# Finding a crystal with a given elastic constant C11 among crystals of the NiAs type

Suppose we want a crystal with an elastic constant C11 of 137 GPa, give or take 9 GPa, among 11 crystals of the NiAs type. We calculate the elastic constant C11 of the candidates one by one with PET-OMAD-S, using UPET 0.3.1.

The following table gives, for each candidate, the mean nearest-neighbour distance found in earlier calculations.

```
candidate  mean nearest-neighbour distance (Å)
NbN                                      2.195
AlRu                                     2.557
CoBi                                     2.638
NiSb                                     2.567
PtSn                                     2.730
VP                                       2.369
AlRh                                     2.539
InAu                                     2.793
NiTe                                     2.620
ZrN                                      2.274
RhTe                                     2.715
```

For crystals of the NiAs type, earlier results show that the mean nearest-neighbour distance and the elastic constant C11 mostly move in opposite directions, so that a larger mean nearest-neighbour distance goes with a lower elastic constant C11. We used this trend to pick the next candidate.

We begin the search with NbN and obtain an elastic constant C11 of 505 GPa. The result is above the target. Following the rule of thumb, we turn to a larger mean nearest-neighbour distance and try InAu (2.793 Å), which gives 88 GPa. The last two results define a straight line, which meets the target at a mean nearest-neighbour distance of about 2.723 Å. Of the remaining candidates, PtSn with 2.730 Å is nearest to this, and it gives 173 GPa. In all, three runs were made. Read together with the rule behind the search, their results put the mean nearest-neighbour distance of the wanted crystal between 2.730 Å and 2.793 Å. No remaining candidate has a mean nearest-neighbour distance in that range, so the search ends without a result. The closest was PtSn, at 173 GPa.